The search determines the share of Ga replaced by Al at which the lattice parameter a of GaSb (zinc blende) reaches 6.1508 Å to within 0.0010 Å, using PBE+D3(BJ) calculations in VASP. The runs are restricted to 0, 25, 50, 75 and 100 %.

The search starts at 50 %, with 6.1439 Å. The result falls short of the target, and a single run fixes no direction, so a trial at 75 % is made, giving 6.1508 Å. The target of 6.1508 Å is thus met within the tolerance.